Rh (fcc): finding the pressure that gives the wanted volume per atom

Goal for Rh (fcc): find the pressure that gives a volume per atom of 13.23 Å³, to within 0.02 Å³. Runs are done in ABINIT 10.8.3 at the PBEsol level. Runs can be done only at 0, 2, 4, 6 and 8 GPa.

The first setting tried is 0 GPa, which gives 13.52 Å³. Current value too high. As pressure lowers the volume per atom, 4 GPa is the setting to try now. It gives 13.34 Å³. Straight-line estimate: 6.4 GPa. The run at 6 GPa, nearest to it, yields 13.26 Å³. Continuing past the last setting, 8 GPa is tried and yields 13.18 Å³. Between 6 GPa and 8 GPa the result passes 13.23 Å³, yet both miss the tolerance. There is no setting in between. Best available: 6 GPa, giving 13.26 Å³. By a straight line between the two, the target would be reached at roughly 6.7 GPa.

In the order they were carried out, the runs were as follows.

| pressure (GPa) | volume per atom (Å³) |
|---|---|
| 0 | 13.52 |
| 4 | 13.34 |
| 6 | 13.26 |
| 8 | 13.18 |